Candidates among films with (100) faces for a wanted work function

I looked for a work function of 4.513 eV, within 0.060 eV, among 12 films with (100) faces. Each candidate was calculated in turn, using PBEsol in GPAW 26.7.0.

The table lists the mean nearest-neighbour distance of every candidate. These values come from earlier calculations.

| candidate | crystal structure | film | mean nearest-neighbour distance (Å) |
|---|---|---|---|
| TiNiSi2(100) | Pmn2_1 | 5.7 Å | 2.397 |
| ScCu2PS2(100) | I4/mmm | 3.7 Å | 2.267 |
| V5Se2O8(100) | – | 11 Å, Se at the surface | 1.918 |
| Pt2Ge3(100) | Pnma | 8.2 Å | 2.463 |
| NiAg2Sn(100) | P4/nmm | 4.2 Å | 2.613 |
| TeSe(100) | C2 | 11.1 Å | 2.700 |
| ZrHfSi2(100) | Pmn2_1 | 3.8 Å | 2.558 |
| Ga5W2(100) | P4/mbm | 4.5 Å | 2.515 |
| CoPtSiGe(100) | Pmn2_1 | 8.7 Å | 2.317 |
| Ta3SiAs2P3(100) | – | 12 Å, Si at the surface | 2.517 |
| NbW(100) | Cmmm | 4.8 Å | 2.653 |
| ZrGe(100) | Pnma | 14.0 Å | 2.658 |

I chose by mean nearest-neighbour distance. In earlier results for films with (100) faces, crystals with a larger mean nearest-neighbour distance mostly have a smaller work function.

I started with ScCu2PS2(100), which gave 5.796 eV. That is too high, so I picked a crystal with a larger mean nearest-neighbour distance: NiAg2Sn(100), at 2.613 Å. It gave 4.371 eV. The last two results, on a straight line, call for a mean nearest-neighbour distance near 2.579 Å. Among the remaining crystals, ZrHfSi2(100) is closest with 2.558 Å. Its result was 3.980 eV. The result for ZrHfSi2(100) moved away from the target, against the rule of thumb. So mean nearest-neighbour distance isn't all that counts. I carried on with the search. Since the result was too low, the next candidate needed a smaller mean nearest-neighbour distance. I chose TiNiSi2(100), with 2.397 Å, and got 4.487 eV. This one fits, so I stopped here.